This search asks which thickness of a film with (11-20) faces gives ZnCdSe2 (R3m) an ionisation energy of 6.24 eV, within 0.01 eV. The calculations are done with HSE06@PBE in GPAW 26.7.0. We took structures that had already been relaxed with PBE. Runs can be done at 4.2, 8.4, 12.6 and 16.8 Å, but not at any setting in between or beyond.

At 8.4 Å, the first result is 6.36 eV. We are above the target, and with only one run we cannot say which way to go. Trying 4.2 Å gives 6.47 eV.

The last step went the wrong way, so the next run is at 12.6 Å, on the other side. It gives 6.29 eV. Still short of the target in the same direction, we continue to 16.8 Å, which gives 6.24 eV. That meets the target of 6.24 eV. The search is complete after four runs.